To establish the biaxial strain in the (10-10) plane that gives LaYO3 (P3m1) a density of 5.98 g/cm³ (tolerance 0.01 g/cm³), a series of MACE-MPA-0+D3(BJ) calculations was performed with MACE. Runs are available at 0, +1.5, +3 and +4.5 % and at no other settings.

An initial calculation at 0 % returned 6.13 g/cm³.

It is known that stretching a crystal usually lowers its density. With the current value too high, the search moved to +1.5 %, where the result was 6.07 g/cm³.

As the shift was in the right sense but too small, the search continued to +4.5 %, where the value was 5.89 g/cm³.

A straight line through the last two points reaches the target at about +3.0 %. The nearest available setting is +3 %, which gave 5.99 g/cm³.

With this value inside the tolerance, the search was concluded.